**Searching films with (11-20) faces for a chosen ionisation energy**

The target is an ionisation energy of 6.22 eV, within 0.08 eV, and the candidates are 11 films with (11-20) faces. Calculations with HSE06@PBE in GPAW are run for one of them at a time. The geometry of each crystal comes from an earlier relaxation with PBE. The following table lists the band gap for each candidate, taken from earlier calculations.

```
candidate           crystal structure                    film  band gap (eV)
GeSn2Te2Se(11-20)                P3m1                   8.7 Å          1.066
Ga2CS(11-20)                      R3m                   5.3 Å          1.273
BeCdHgTe3(11-20)                 P3m1                   6.7 Å          1.975
BP(11-20)                    wurtzite                  11.2 Å          1.605
CsBiF6(11-20)                     R-3                   8.2 Å          5.188
ZnCdSe2(11-20)                    R3m                  12.6 Å          2.103
LiNbS2(11-20)                P6_3/mmc                   8.4 Å          0.510
Mg2Zn8Te5S5(11-20)                  –  8 Å, Te at the surface          3.120
ZnHgS2(11-20)                     R3m                   4.0 Å          2.818
Al2Ga2SbP2N(11-20)                  –   8 Å, N at the surface          2.002
NaLaSeO(11-20)                    R3m                  12.0 Å          2.618
```

In earlier results for films with (11-20) faces, the band gap and the ionisation energy mostly rise together: a larger band gap tends to come with a higher ionisation energy. This informs which candidate we take.

For LiNbS2(11-20), the first candidate, the ionisation energy is 4.17 eV. The value falls short, so we go to BeCdHgTe3(11-20), whose band gap of 1.975 eV is larger. We obtain 5.66 eV. A straight line through the last two results puts the target at a band gap of about 2.526 eV. Of the remaining candidates, NaLaSeO(11-20) comes nearest (2.618 eV), and it gives 4.70 eV. NaLaSeO(11-20) did not behave as the rule of thumb predicts, since its result moved away from the target. So the band gap is not everything, and we continue. Since the value is too low, we pick a candidate with a larger band gap. That is Mg2Zn8Te5S5(11-20), at 3.120 eV, which yields 6.17 eV. The search is complete after four runs, since this crystal meets the requirement.